### Density of states near the Fermi level across crystals that contain chromium: locating a wanted value

The task is to find which of 10 crystals that contain chromium has a density of states near the Fermi level of 0.68 states/eV per atom, within 0.02 states/eV per atom. The density of states near the Fermi level is calculated for one candidate at a time with LDA in VASP 6.6.1. All structures were first relaxed with PBEsol and then used as they were.

The table below lists the mean atomic mass of each candidate, which is already known.

```
candidate                 mean atomic mass (u)
VCrB7C (Pm)                                 19
ZnCrTe2 (R-3m)                              93
CrCo2Si (Heusler)                           49
MnCrBi2 (Pnnm)                             131
BaCrSb2 (I4/mmm)                           108
CrPtTe2 (P-3m1)                            126
TiCrC2 (R-3m)                               31
TiCrN2 (R-3m)                               32
KCrF3 (cubic perovskite)                    30
Zn3CrAs2Cl2 (Cmm2)                          59
```

To choose the next candidate, the workflow relies on earlier results for crystals that contain chromium: in these, a higher mean atomic mass mostly comes with a higher density of states near the Fermi level.

The search begins with Zn3CrAs2Cl2, whose density of states near the Fermi level is 0.25 states/eV per atom. Too low, so we choose a higher mean atomic mass. The next candidate is MnCrBi2 (131 u), which gives 0.69 states/eV per atom. This crystal therefore meets the target of 0.68 states/eV per atom, and the search is complete after two runs.